Using PBE in VASP, we calculate the longitudinal speed of sound of 12 crystals that contain gallium one by one until one comes within 0.2 km/s of 5.0 km/s. Here is the mean nearest-neighbour distance of each candidate, taken from earlier calculations.

| candidate | structure | mean nearest-neighbour distance (Å) |
|---|---|---|
| Ga4SbAsP2 | Cm | 2.435 |
| AlGa3InSb5 | R3m | 2.708 |
| AlGa2SbAs2 | P3m1 | 2.520 |
| Sc2GaN3 | P-3m1 | 2.210 |
| GaBi | P4/mmm | 3.335 |
| YAl2GaO6 | R3 | 1.950 |
| Ga3SbAsP | Cm | 2.461 |
| AlGaIn2Sb4 | Pmm2 | 2.753 |
| GaAlN2 | R-3m | 2.071 |
| GaIn2Sb3 | I-4m2 | 2.794 |
| Ga4Sb2AsP | Pm | 2.489 |
| GaN | wurtzite | 1.968 |

To choose among the candidates, we lean on earlier results for crystals that contain gallium. In those, a larger mean nearest-neighbour distance mostly came with a lower longitudinal speed of sound. The first candidate, GaN, gives 7.2 km/s. To bring the value down, we choose a crystal with a larger mean nearest-neighbour distance, namely Ga4SbAsP2 (2.435 Å). The result is 5.0 km/s. The result falls inside the tolerance, so this crystal is the one we were after.